Selecting among crystals of space group Pm that contain nitrogen by minimum direct gap

Calculations with LDA in GPAW are used to search 9 crystals of space group Pm that contain nitrogen for one with a minimum direct gap of 1.56 eV, within 0.08 eV. Only one candidate is calculated at a time. The calculations were performed on structures previously relaxed with PBEsol. The mean atomic mass of each candidate is already known and is listed below.

```json
[
  {"candidate": "Ga5In3N8", "mean atomic mass (u)": 50.3},
  {"candidate": "SiGe5N8", "mean atomic mass (u)": 35.9},
  {"candidate": "Al2GaInN4", "mean atomic mass (u)": 36.8},
  {"candidate": "ScAlB2N4", "mean atomic mass (u)": 18.7},
  {"candidate": "GaIn2BN4", "mean atomic mass (u)": 45.8},
  {"candidate": "YAl4Ga3N8", "mean atomic mass (u)": 32.4},
  {"candidate": "Si2PbN4", "mean atomic mass (u)": 45.6},
  {"candidate": "Si2GeN4", "mean atomic mass (u)": 26.4},
  {"candidate": "Al4Ga3InN8", "mean atomic mass (u)": 34.0}
]
```

For crystals of space group Pm that contain nitrogen, earlier results indicate that the minimum direct gap is mostly smaller where the mean atomic mass is higher. This trend is used in choosing the next candidate.

The first candidate is Al2GaInN4, and its minimum direct gap is found to be 1.72 eV.

The value lies above the target. A candidate with a higher mean atomic mass is therefore needed, and GaIn2BN4, with 45.8 u, is calculated, giving 0.75 eV.

As the result is too low, Si2PbN4 is taken next, its mean atomic mass of 45.6 u being lower. The calculation gives 0.78 eV.

On the basis of the results obtained and the rule used to guide the search, the required crystal is expected to have a mean atomic mass between 36.8 u and 45.6 u. None of the candidates not yet calculated falls within this interval. The closest value found is that of Al2GaInN4, 1.72 eV, and the search is therefore ended after three runs.